Calculations with LDA (VASP) were run on one candidate after the other to find which of 12 crystals that contain copper has a mean nearest-neighbour distance of 2.395 Å, with a tolerance of 0.030 Å. Below, the candidates are listed together with their mean atomic mass, which is known beforehand.

| candidate | structure | mean atomic mass (u) |
|---|---|---|
| CaCu2Si2 | I4/mmm | 44.7 |
| Mg2CuO3 | P-3m1 | 26.7 |
| Li2CuO2 | Immm | 21.9 |
| NiCu | WC type | 61.1 |
| Cu2O | Pn-3m | 47.7 |
| ZnCr4CuSe8 | F-43m | 69.2 |
| ErCu4Pt | F-43m | 102.8 |
| TiCu4S4 | I-42m | 47.8 |
| CuRh | Cmmm | 83.2 |
| CuSn | NiAs type | 91.1 |
| GaCuO2 | P3m1 | 41.3 |
| Al6CuRuMo | I4mm | 46.9 |

The choice of candidates was guided by earlier results for crystals that contain copper, in which those with a higher mean atomic mass mostly show a larger mean nearest-neighbour distance.

To begin, CuRh is taken, giving a mean nearest-neighbour distance of 2.521 Å. The value lies above the target. The search therefore moves to ZnCr4CuSe8, whose mean atomic mass of 69.2 u is lower, and obtains 2.389 Å. Because this result lies within the tolerance, this crystal is the one sought, identified after two runs.